## Selecting films with (110) faces that contain nitrogen by electron affinity

For 8 films with (110) faces that contain nitrogen, the question is which one has an electron affinity of 2.27 eV within 0.06 eV. Runs use PBEsol with Quantum ESPRESSO, one crystal at a time. The following values of band gap come from earlier calculations on the candidates.

| candidate | crystal structure | film | band gap (eV) |
|---|---|---|---|
| CaGeN2(110) | I-42d | 5.7 Å | 1.77 |
| Sc2GaInN4(110) | P4/mmm | 9.0 Å | 0.26 |
| Y2ScInN4(110) | P4mm | 9.5 Å | 1.08 |
| NaSi2N3(110) | Cmc2_1 | 14.3 Å | 3.18 |
| YSc4N5(110) | I4/m | 5.1 Å | 1.10 |
| AlN(110) | rock salt | 11.5 Å | 1.18 |
| Li4PC2N3(110) | Amm2 | 8.0 Å | 3.03 |
| NaPN2(110) | I-42d | 10.5 Å | 2.94 |

Among films with (110) faces that contain nitrogen, a larger band gap has mostly gone with a smaller electron affinity in earlier results. The choice of the next candidate relies on this, within films with (110) faces that contain nitrogen only.

1. The search begins with Sc2GaInN4(110), whose electron affinity comes out at 3.81 eV.
2. Above target, so a larger band gap is needed. NaPN2(110), at 2.94 eV, gives 2.29 eV.

This matches the target of 2.27 eV within the tolerance, so the crystal is the one looked for.